We want the pressure at which Mn4Ni3Pd (Im-3m) has a mean nearest-neighbour distance of 2.4648 Å. A deviation of up to 0.0030 Å is acceptable. The calculations use LDA in Quantum ESPRESSO 7.5. Runs are possible only at the settings 0, 4, 8 and 12 GPa.

We begin at 4 GPa. The result is 2.4582 Å. The value so far is too low. We know that pressure usually brings the atoms closer together. This tells us which side to search. The next setting is 0 GPa, and it gives 2.4753 Å. The results for 0 GPa and 4 GPa lie on either side of 2.4648 Å. These two settings are neighbours. Neither is within the tolerance. We therefore keep 4 GPa, whose result is 2.4582 Å. The target would be reached at about 2.5 GPa on a straight line between them.